## Screening films with (100) faces for a given surface energy

This brief looks among 10 films with (100) faces for one with a surface energy of 1.48 J/m², with a tolerance of 0.06 J/m². Runs use PET-MAD-S 1.6 in UPET 0.3.1, one candidate at a time.

I start from the mean nearest-neighbour distances of the candidates, which earlier calculations provide:

```
candidate      crystal structure    film  mean nearest-neighbour distance (Å)
Ba2ZrS4(100)              I4/mmm   7.4 Å                               2.6763
YNi2Si2(100)              I4/mmm   7.9 Å                               2.3734
YSc5N6(100)                 C2/m  13.8 Å                               2.2236
AlIn6(100)                  C2/m   5.8 Å                               3.0554
Sc3In2N5(100)               C2/m   4.6 Å                               2.1094
CdPb2S3(100)                Immm   8.0 Å                               2.5729
ZnSnN2(100)               Pca2_1  14.8 Å                               1.9937
Al4CuRh(100)                I422  11.9 Å                               2.4911
TiPtGe2(100)              Pmn2_1   3.7 Å                               2.4821
Sc2GeTe4(100)              I-4m2   5.9 Å                               2.7795
```

For films with (100) faces, earlier results show mean nearest-neighbour distance and surface energy mostly moving in opposite directions: a larger mean nearest-neighbour distance usually means a lower surface energy. I pick candidates accordingly.

My first run is for Ba2ZrS4(100). The surface energy is 0.58 J/m². The result is below the target. Next is YNi2Si2(100), whose mean nearest-neighbour distance is smaller at 2.3734 Å. It gives 1.91 J/m². The linear estimate from the last two runs is a mean nearest-neighbour distance near 2.4713 Å. The closest remaining candidate is TiPtGe2(100), at 2.4821 Å. It gives 1.19 J/m². Search ended without a match. The results and the guiding rule point to a mean nearest-neighbour distance between 2.3734 Å and 2.4821 Å, but none of the remaining candidates falls in that interval. Closest result: TiPtGe2(100), with 1.19 J/m².